Finding the strain along [001] under uniaxial stress that gives SiGe (zinc blende) a desired band gap

The question addressed here is at which strain along [001] under uniaxial stress the band gap of SiGe (zinc blende) reaches 1.370 eV, within 0.040 eV, and it is answered by PBEsol0 calculations in PySCF 2.15.1. Before these calculations were carried out, the crystal structures had been relaxed with a different method, HSE06. Calculations are available only at -3.6, -2.4, -1.2 and 0 %, so the answer can be given only in terms of these settings.

A first calculation at 0 % gives a value of 1.664 eV. With the first run at one end of the range producing a value that was too high, only settings lying on one side were left to examine. Of these, −2.4 % came next, and the result was 1.295 eV. The results at −2.4 % and 0 % bracket the target, and the next run accordingly uses −1.2 %, which lies between them. It yields 1.480 eV. The search ends without a setting that meets the tolerance. The target of 1.370 eV lies between the results at the neighbouring settings −2.4 % and −1.2 %, yet neither comes close enough, the nearer being −2.4 % with 1.295 eV. A straight line between the two results would reach the target at about −1.9 %.